# Adjusting biaxial strain in the (001) plane to reach a target density in GaAl3N4 (P-43m)

The task is to find the biaxial strain in the (001) plane that brings the density of GaAl3N4 (P-43m) to 3.954 g/cm³ within 0.006 g/cm³. To this end, calculations were performed with PET-OMAD-S in UPET. Calculations can be carried out only at the following settings: -2, -1, 0, +1 and +2 %.

The initial run was made at 0 % and produced 4.005 g/cm³. The value obtained so far is too high. Since stretching a crystal usually lowers its density, the next run was made at +1 %, which gives 3.969 g/cm³. As the last step did not go far enough, though in the right direction, the next setting was +2 %. It produced 3.937 g/cm³. The search ends without a setting that satisfies the tolerance. The target of 3.954 g/cm³ falls between the results for the adjacent settings +1 % and +2 %, and both remain outside the tolerance. Of these, +1 % comes closest, giving 3.969 g/cm³. A straight line between the two results would reach the target at about +1.5 %.